# Looking through crystals of space group Cm for a set value of formation energy

We have 14 crystals of space group Cm and want the one whose formation energy is -0.595 eV/atom, give or take 0.100 eV/atom. Using SevenNet-l3i5 in SevenNet, we compute the formation energy candidate by candidate.

For reference, these are the mean nearest-neighbour distances of the candidates from earlier calculations.

| candidate | mean nearest-neighbour distance (Å) |
|---|---|
| ZrHfTi2Si8 | 2.541 |
| W3Si5Ge | 2.624 |
| Ca2Ir2SO5 | 2.136 |
| Bi5SbAs6 | 2.719 |
| MgZn2O3 | 1.995 |
| ZrTa2CN2 | 2.122 |
| AlGa5P6 | 2.376 |
| ZrSi2SnO8 | 1.707 |
| MgHg7O8 | 2.085 |
| ScZr3Hf4Si4Ge4 | 2.646 |
| ZrNb3O8 | 1.987 |
| Ba3PbS2O10 | 1.822 |
| TaV3P4 | 2.421 |
| GaInBiP | 2.551 |

Earlier results give a guide for crystals of space group Cm: when the mean nearest-neighbour distance is larger, the formation energy is mostly higher as well.

1. We begin with TaV3P4, which gives -0.825 eV/atom.
2. Below the target, so we choose GaInBiP, whose mean nearest-neighbour distance of 2.551 Å is larger, and obtain -0.093 eV/atom.
3. By a linear estimate, the target should sit at a mean nearest-neighbour distance near 2.462 Å. So we try ZrHfTi2Si8, whose mean nearest-neighbour distance of 2.541 Å is closest, and obtain -0.611 eV/atom.

Close enough to -0.595 eV/atom. This crystal is the one we were after.